Search over isotropic strain for GaN (zinc blende). Target pressure: 18.62 GPa within 2.00 GPa. Each run is an LDA calculation in the unnamed code. The choice is limited to -2.5, -2, -1.5, -1, -0.5, +0.5, +1.5, +2 and +2.5 %. Runs at other settings are not possible.

At -2 %, the first calculation gives 14.00 GPa.

The value so far is too low. It is known that compressing the lattice raises the pressure. So the next setting is -2.5 %. It gives 18.13 GPa.

The target was 18.62 GPa. This result is within the tolerance. No further runs are needed.